### Finding a crystal with a target minimum direct gap among crystals that contain bismuth

This section identifies a crystal among 10 crystals that contain bismuth whose minimum direct gap equals 1.67 eV within 0.05 eV. Each candidate is calculated in turn with PBE in GPAW. Before computing these values, we optimize the structures with PBE+D3(BJ).

The table below lists the mean atomic mass, which we know in advance for all candidates.

| candidate | mean atomic mass (u) |
|---|---|
| BiSbTeSe2 (R3m) | 123.26 |
| BiSbTe2Se (R3m) | 132.98 |
| ScBiO3 (Pmm2) | 60.39 |
| ScTa2BiSe8 (P2) | 103.97 |
| BiSbSe2Br2 (P2_1/m) | 108.08 |
| Bi4TeSe4O (Cm) | 129.54 |
| LiBiO2 (P4mm) | 61.98 |
| BiSbSe2Cl2 (P2_1/m) | 93.26 |
| BiSeCl (Pnma) | 107.80 |
| ScBi2SbTe6 (Cm) | 135.03 |

The choice of candidates follows a trend seen in earlier results for crystals that contain bismuth. In these, a higher mean atomic mass usually comes with a smaller minimum direct gap.

The search begins with BiSbTeSe2, which yields 0.34 eV.

The value falls short of the target. We therefore choose LiBiO2, whose mean atomic mass is lower at 61.98 u, and obtain 1.62 eV.

With this result inside the tolerance, the search identifies this crystal and concludes after two runs.